We ask at which share of Re replaced by Os the Grüneisen parameter of Re (hcp) reaches 1.92, within 0.01, and answer with PET-OMAD-S calculations in UPET 0.3.1. Runs are available at 0, 50, 87.5 and 100 % and at no other setting.

The search begins at 87.5 %, which gives 1.84.
The first value falls below the target, and a single run leaves the direction open. A run at 50 % gives 1.92.
The value is close enough to the target, so the search concludes after two runs.